Target: a lattice parameter b of 3.722 Å for La2V2O9 (C2/m), within 0.002 Å. To get there, the pressure is changed and each run is calculated in SIESTA with PBE. We can set up runs at 0, 2.5, 5, 7.5 and 10 GPa and at no other setting.

Run 1, at 0 GPa, yields 3.759 Å. So far the value is too high. Known from physics: pressure usually shortens the lattice parameters. Next run uses 5 GPa and gives 3.733 Å. The last two runs, joined by a straight line, put the target near 7.1 GPa. Next is 7.5 GPa, the nearest available, with 3.722 Å. That is within the tolerance of the target, so the search stops here.

Each run from the steps above appears here in sequence.

| pressure (GPa) | b (Å) |
|---|---|
| 0 | 3.759 |
| 5 | 3.733 |
| 7.5 | 3.722 |